We search 15 crystals of space group I4/mmm for a minimum direct gap of 5.1 eV within 0.1 eV, calculating each candidate separately with PBEsol in FLEUR MaX-R8.1. The calculations start from structures already relaxed with r2SCAN.

The following table gives the known mean atomic mass for all candidates.

```
candidate      mean atomic mass (u)
K2HgO2                        62.16
CsAgO                         85.59
CaCu2S2                       46.26
Pb5Te4Se                     162.54
Rb2CaH4                       30.72
BaO2                          56.44
Ca2SiO4                       24.61
Ba2SrHf4PbO12                 73.77
Ba2GeO4                       58.76
Sr4As2O                       73.76
Ge5Te4Se                      95.25
Ba2HfS4                       83.06
Sr2PbO4                       63.78
Mg4CBr4                       47.65
Bi2SeO2                      105.79
```

This trend holds for crystals of space group I4/mmm in earlier results: as the mean atomic mass gets higher, the minimum direct gap mostly gets smaller. It guides which candidate comes next.

We start with Rb2CaH4, whose minimum direct gap comes out as 3.1 eV. The result falls short of the target. We pick Ca2SiO4, with a lower mean atomic mass of 24.61 u, and obtain 5.0 eV. That matches the target of 5.1 eV within the tolerance, and the search ends after two runs.